For K2MnS2 (Ibam), we search for the strain along [100] under uniaxial stress that yields a uniaxial stress of 0.31 GPa within 0.03 GPa, running MACE-MPA-0+D3(BJ) calculations in MACE. Runs are available at -1.5, -0.75, +0.75 and +1.5 % and at no other settings.

A first run at -1.5 % returns -0.32 GPa. The current result is too low, and more stretching needs more tensile stress. The next run therefore uses +0.75 % and yields 0.14 GPa.

From the last two runs, a linear estimate gives about +1.58 %. The nearest setting we can use is +1.5 %, which yields 0.30 GPa. This is within the tolerance of the target value, so the search ends.